**Adjusting biaxial strain in the (001) plane to reach a set mean nearest-neighbour distance for In4As3P (Pmm2)**

At which biaxial strain in the (001) plane does the mean nearest-neighbour distance of In4As3P (Pmm2) reach 2.627 Å, within 0.002 Å? This is answered with vdW-DF-cx calculations in SIESTA 5.4.2. The accessible settings are limited to -2.4, -1.2, 0, +1.2 and +2.4 %, and no intermediate values can be run.

Starting at 0 %, the result is 2.623 Å. Physically, stretching a crystal usually moves its atoms apart. The value so far being too low, the next run uses +2.4 % and produces 2.641 Å.

With the target between the values at 0 % and +2.4 %, the next setting is +1.2 %, in between. The result is 2.632 Å. The search ends without a match. Settings 0 % and +1.2 % are neighbours, and their results bracket the target of 2.627 Å, yet both fall outside the tolerance. Of the two, 0 % comes closest at 2.623 Å. Linear interpolation places the target at about +0.5 %.